**Finding a crystal with a target elastic constant C33 among crystals of space group P4/mmm**

Which of the 11 crystals of space group P4/mmm has an elastic constant C33 within 10 GPa of 164 GPa? I calculated the candidates in turn with PET-MAD-S 1.6, using UPET 0.3.1. Earlier calculations provide the mean nearest-neighbour distance for every candidate, as shown in the following table.

| candidate | mean nearest-neighbour distance (Å) |
|---|---|
| Mg3BN3 | 1.753 |
| Rb2ClF | 3.123 |
| HfAl | 2.945 |
| Ti2TaMo3 | 2.759 |
| LaIn2Sn | 3.323 |
| Pb2SbBr | 3.156 |
| Pt5SnPb | 2.814 |
| RbMg2TlF6 | 2.199 |
| CaAg2IN | 2.491 |
| YSc2N3 | 2.254 |
| TaWGe4 | 2.719 |

Among crystals of space group P4/mmm, a larger mean nearest-neighbour distance has generally gone together with a lower elastic constant C33 in earlier results. The selection here is guided accordingly.

1. For the first candidate, LaIn2Sn, the elastic constant C33 comes out as 63 GPa.
2. That is too low, so the next candidate should have a smaller mean nearest-neighbour distance: HfAl, at 2.945 Å. It gave 166 GPa.

This crystal is therefore the one that was sought.